**Matching a desired ionisation energy within a set of films that contain oxygen**

The task is to pick, from 12 films that contain oxygen, a crystal with an ionisation energy of 5.60 eV within 0.20 eV. We calculate the ionisation energy with HISS+SOC in the unnamed plane-wave code, one candidate at a time. Before these calculations, all structures were relaxed with HSE06.

The following table gives the band gap of the candidates, as found in earlier calculations.

| candidate | crystal structure | film | band gap (eV) |
|---|---|---|---|
| Ba4P2O(110) | Cmce | 9.7 Å | 1.5 |
| HfO2(101) | P4_2/nmc | 8.8 Å | 6.8 |
| CdSnO3(11-20) | R3c | 11.1 Å | 3.1 |
| Ca2PtO4(100) | Pbam | 5.7 Å | 2.0 |
| TaGaO4(010) | P2/c | 11.2 Å | 5.7 |
| Ba3Lu2O6(101) | I4/mmm | 8.4 Å | 4.4 |
| ScZrTaO6(100) | P4_2nm | 4.8 Å | 6.3 |
| CaSnO3(10-11) | R-3 | 18.2 Å | 4.7 |
| NbGaO4(010) | P2/c | 16.7 Å | 5.3 |
| Bi2SeO6(110) | Ccce | 8.0 Å | 4.2 |
| BiVO4(100) | I4_1/amd | 11.0 Å | 4.0 |
| InBiO3(11-20) | R3c | 11.7 Å | 4.0 |

Earlier results help here. Among films that contain oxygen, those whose band gap is larger mostly have an ionisation energy that is higher, and this guides the choice.

For Ba4P2O(110), the first candidate, the result is 2.82 eV.

The value lies below the target, so the next candidate should have a larger band gap. We choose BiVO4(100) (4.0 eV) and obtain 8.67 eV.

Joining the two most recent results by a straight line, the target should lie at a band gap of roughly 2.7 eV. We therefore try CdSnO3(11-20) (3.1 eV) and obtain 8.09 eV.

The value lies above the target, so the next candidate should have a smaller band gap. We choose Ca2PtO4(100) (2.0 eV) and obtain 5.46 eV.

This crystal is the one we were looking for, found after four runs.